Goal: find the biaxial strain in the (0001) plane at which the band gap of S (P3_121) reaches 2.88 eV, within 0.01 eV. We run HSE06@PBE calculations in GPAW. Before these calculations, another method, PBE+D3(BJ), relaxes the crystal structures. We can run the calculations only at 0, +0.75, +1.5 and +2.25 %.

Starting point 0 %. Result: 2.76 eV. The first run uses a setting at the edge of the range and falls short. With settings left on one side only, the search moves to +0.75 %, which yields 2.82 eV. A straight line through the last two runs reaches the target at about +1.50 %. The nearest available setting is +1.5 %, and it gives 2.88 eV. That lies close enough to 2.88 eV, and the search ends after three runs.